## Sr3Hf2O7 (I4/mmm): band gap against strain along [110] under uniaxial stress

Sr3Hf2O7 (I4/mmm): which strain along [110] under uniaxial stress gives a band gap of 3.51 eV, to within 0.01 eV? Calculations with PBEsol in VASP 6.6.1 should answer this. Only -2, -1, 0, +1 and +2 % can be run, and nothing else is available.

Run 1, at 0 %, gives 3.60 eV.

Result above target, direction not yet known. A further run at -2 % gives 3.63 eV.

The value moved the wrong way. Switched to the opposite side, +2 %, which gives 3.51 eV.

This meets the target. Setting +2 %, result 3.51 eV, after three runs.